Target: a volume per atom of 12.158 Å³ for MnZnAlCu (P4mm), within 0.050 Å³. Setting varied: pressure. Each run is calculated with PBE in VASP. Runs are available only at the following settings: 0, 4, 8 and 12 GPa.

A first calculation at 0 GPa gives 13.251 Å³. It is known that pressure lowers the volume per atom. As the value so far is too high, 4 GPa is the appropriate next setting. It yields 12.826 Å³. A straight line through the last two runs reaches the target at about 10.3 GPa. The nearest available setting is 12 GPa, which gives 12.156 Å³. The target of 12.158 Å³ is met within the tolerance after three runs.